This page records a search for the share of Si replaced by C that gives Si (diamond) a lattice parameter a of 3.8153 Å, within 0.0800 Å. All runs were made with Tersoff in LAMMPS 22 Jul 2025. Runs can be performed at the following settings only: 0, 37.5, 62.5, 87.5 and 100 %.

The search is started at 100 %, where 3.5657 Å results. Too low a value was returned by the first run, made at an extreme setting. This left settings on a single side, of which 62.5 % was taken next. It gave 4.1839 Å.

About 85 % is obtained as a linear estimate from the last two runs. 87.5 % is the nearest setting available, and 3.7767 Å is found there. This result is accepted, as it falls within the tolerance of the target. The search required three runs.

The table below lists every run described above, in the order in which it was performed.

<table>
<tr><th>share replaced (%)</th><th>a (Å)</th></tr>
<tr><td>100</td><td>3.5657</td></tr>
<tr><td>62.5</td><td>4.1839</td></tr>
<tr><td>87.5</td><td>3.7767</td></tr>
</table>